At which pressure does the volume per atom of Bi2Se3 (R-3m) reach 26.509 Å³, within 0.100 Å³? I answer this with PBE+D3(BJ) calculations in GPAW. The available settings are 0, 1.5, 3 and 6 GPa. I cannot run the calculation at any other value.

My first run is at 0 GPa and gives 28.094 Å³. The value so far is too high. Since pressure lowers the volume per atom, I moved to 1.5 GPa, which gave 27.166 Å³. The straight line through the last two results crosses the target at about 2.6 GPa. At the nearest setting, 3 GPa, I get 26.445 Å³. The value is within the tolerance, which completes the search in three runs.